# Search among crystals of space group P-6m2 that contain rhodium for a target mean nearest-neighbour distance

Sought: a crystal among 13 crystals of space group P-6m2 that contain rhodium whose mean nearest-neighbour distance is 2.481 Å, within 0.006 Å. The mean nearest-neighbour distance is obtained with PBEsol in VASP, for one candidate at a time.

Known values of the mean atomic mass for the candidates are given in the following table.

| candidate | mean atomic mass (u) |
|---|---|
| Al6CuRh | 41.0 |
| CuRh3 | 93.1 |
| CoRh | 80.9 |
| Al2Co3Rh3 | 67.4 |
| NiAgRh6 | 98.0 |
| EuAl9PdRh | 50.3 |
| RhRu7 | 101.3 |
| Al3Rh | 46.0 |
| RhRu5 | 101.4 |
| RhRu9 | 101.3 |
| RhRu3 | 101.5 |
| Co3Rh | 69.9 |
| Cu6RhIr | 84.6 |

For crystals of space group P-6m2 that contain rhodium, earlier results indicate that the mean atomic mass and the mean nearest-neighbour distance mostly rise together. Candidates were therefore chosen on this basis.

For the first candidate, Cu6RhIr, a value of 2.559 Å is found. The last value lies above the target. Moving to a lower mean atomic mass, EuAl9PdRh (50.3 u) is calculated, and 2.580 Å is obtained. Contrary to the rule of thumb, EuAl9PdRh lies further from the target. The mean atomic mass alone therefore does not decide the result, and the search goes on. A crystal with a lower mean atomic mass is required, as the last value is too high. Al6CuRh, whose mean atomic mass is 41.0 u, yields 2.479 Å. The target 2.481 Å is thereby met, so this crystal was taken as the one looked for.